## Crystals that contain selenium: selection of a candidate by band gap

This search examines 14 crystals that contain selenium for a band gap of 0.536 eV, with a tolerance of 0.060 eV. Each candidate is calculated individually with PBEsol, using Quantum ESPRESSO 7.5. The candidates and their formation energy, as known from earlier calculations, are given in the table below.

| candidate | structure | formation energy (eV/atom) |
|---|---|---|
| Cd3Se2S | I-4m2 | -0.58 |
| Hg7Se2S5 | I-4m2 | -0.18 |
| MnCdSeS | Cm | -0.45 |
| Mg4SiGe3Se12 | R3 | -0.52 |
| Zn3Hg5Se7S | R3m | -0.34 |
| YCu3Se3 | R-3 | -0.74 |
| ZnCdSe4 | P2_1/c | -0.32 |
| BeCd3SeS3 | R3m | -0.67 |
| Ba3GeSe4 | Pm-3m | -1.45 |
| MgMn3Se4 | P-4m2 | -0.55 |
| CsKSe | half-Heusler | -1.06 |
| ScInGeSe4 | I-4m2 | -0.74 |
| MgCdHgSe3 | P3m1 | -0.65 |
| BiSbTe2Se | C2 | -0.11 |

Since earlier results for crystals that contain selenium show a smaller band gap mostly where the formation energy is higher, the candidates are chosen with this in view.

1. Starting with Ba3GeSe4, one obtains a band gap of 0.886 eV.
2. As the result exceeds the target, the next candidate should have a higher formation energy. CsKSe, at -1.06 eV/atom, is chosen and yields 1.851 eV.
3. With CsKSe, the result moves in the opposite direction to that suggested by the rule of thumb. The formation energy is clearly not all that counts, and the search continues with the remaining candidates. Since the result is too high, the search moves to a higher formation energy. The candidate ZnCdSe4, whose formation energy is -0.32 eV/atom, gives 0.576 eV.

It is thus the crystal that was sought, and the search ends here.